Among 11 crystals of space group C2/m, we look for one with a maximum zone-centre phonon frequency without LO shift of 242 cm⁻¹, within 20 cm⁻¹. The maximum zone-centre phonon frequency without LO shift is calculated with PBEsol using the unnamed plane-wave code, for one candidate after another. Each candidate's mean nearest-neighbour distance has been calculated before, and the values are summarised below.

| candidate | mean nearest-neighbour distance (Å) |
|---|---|
| TiSi3O8 | 1.788 |
| Si3Ge2SnN8 | 1.856 |
| HfGeO4 | 1.841 |
| VMoSi4 | 2.556 |
| LiGaCo2O4 | 1.931 |
| TiV3O8 | 1.903 |
| CdPb5S6 | 2.814 |
| Zr2Cr2ReW | 2.710 |
| BaW2S6 | 2.405 |
| Mg2GeSnO6 | 1.985 |
| Sc2O3 | 2.024 |

Since earlier results for crystals of space group C2/m show that a larger mean nearest-neighbour distance mostly goes with a lower maximum zone-centre phonon frequency without LO shift, we can use the mean nearest-neighbour distance to guide the choice.

We begin with Zr2Cr2ReW. Its maximum zone-centre phonon frequency without LO shift comes out as 333 cm⁻¹. This is too high, so a crystal with a larger mean nearest-neighbour distance comes next: CdPb5S6, with 2.814 Å. It gives 243 cm⁻¹. With this result the search ends: this crystal is the one that was looked for.